### Which of the crystals of space group P-3m1 has the wanted degree of spin polarisation near the Fermi level

Which of 9 crystals of space group P-3m1 has a degree of spin polarisation near the Fermi level of 99.5 %, within 3.0 %? To find out, we calculate the degree of spin polarisation near the Fermi level with PBE in CP2K for one candidate after another.

Earlier calculations give the mean nearest-neighbour distance for every candidate, as shown in the following table.

\begin{tabular}{lr}
\hline
candidate & mean nearest-neighbour distance (Å) \\
\hline
YScMn2O6 & 1.983 \\
NiPt & 2.556 \\
HfCrN2 & 2.180 \\
MnCo2RuPb2 & 2.679 \\
LuScMn2O6 & 1.982 \\
CoRh & 2.545 \\
TiSn & 2.784 \\
MnCdTe2 & 2.972 \\
ScTiAl2O6 & 1.921 \\
\hline
\end{tabular}

Among crystals of space group P-3m1, a larger mean nearest-neighbour distance has mostly gone with a lower degree of spin polarisation near the Fermi level in earlier results. We use this to pick the next candidate.

The first candidate is MnCdTe2, whose degree of spin polarisation near the Fermi level comes out at 33.5 %. Too low. Moving to a smaller mean nearest-neighbour distance, the search takes HfCrN2, at 2.180 Å, which returns 30.8 %. The result for HfCrN2 moved away from the target, against the rule of thumb, so the mean nearest-neighbour distance is not all that counts. The search continues. Since the value falls short of the target, LuScMn2O6 was taken next because of its smaller mean nearest-neighbour distance of 1.982 Å. The result is 95.2 %. The value lies below the target. The next candidate, ScTiAl2O6, has a smaller mean nearest-neighbour distance of 1.921 Å and yields 100.0 %. The search therefore ends with this crystal.